### A target mean nearest-neighbour distance among crystals of space group Pmm2 that contain phosphorus

Which of the 11 crystals of space group Pmm2 that contain phosphorus has a mean nearest-neighbour distance of 2.427 Å, within 0.020 Å? We calculate the mean nearest-neighbour distance of one candidate after another with r2SCAN in VASP.

The following list gives the known mean atomic mass for all candidates.

\begin{tabular}{lr}
\hline
candidate & mean atomic mass (u) \\
\hline
AlTlAsP & 84 \\
In2AsP & 84 \\
MgCuPI & 61 \\
Ta2NbMoP4 & 84 \\
AlIn5As5P & 84 \\
MgZnP2C2 & 29 \\
GaIn3Sb2AsP & 95 \\
B4BiAsP2 & 49 \\
Ga2SbP & 73 \\
TaWMo2As2P2 & 96 \\
MgSnP2C2 & 38 \\
\hline
\end{tabular}

To decide which candidate to try, we rely on earlier results for crystals of space group Pmm2 that contain phosphorus, in which those with a higher mean atomic mass mostly also have a larger mean nearest-neighbour distance.

For the first candidate, Ga2SbP, the calculation gives 2.488 Å.

The value is too high. A lower mean atomic mass should help, so we take MgCuPI, whose mean atomic mass is 61 u, and obtain 2.449 Å.

Drawing a straight line through the last two results, we expect the target near a mean atomic mass of 54 u. The closest remaining candidate is B4BiAsP2 (49 u), which yields 2.043 Å.

After three runs, the search stops without finding the crystal it was meant to find. The rule behind the search and the values obtained so far place the wanted mean atomic mass between 49 u and 61 u, but no remaining candidate has a mean atomic mass in that range. Of the crystals computed, MgCuPI came closest, with 2.449 Å.